Here we want to know what biaxial strain in the (100) plane brings the in-plane stress of Pt5RuSiGe2 (Pm) to -3.189 GPa, within a tolerance of 0.300 GPa. Each step is a calculation with PBE using Quantum ESPRESSO. Keep in mind that runs can only be done at the following settings: -2, -1, +1 and +2 %.

At +2 %, the first run comes out at 2.119 GPa. So far the value is too high. Since more stretching needs more tensile stress, the next setting should lie on the side this points to, so we try -1 %. It gives -1.487 GPa. Using a straight line through the two latest results, the estimate is about -2.4 %. The closest setting we can use is -2 %, and it yields -3.272 GPa. That is within the tolerance of the target, so the search is finished.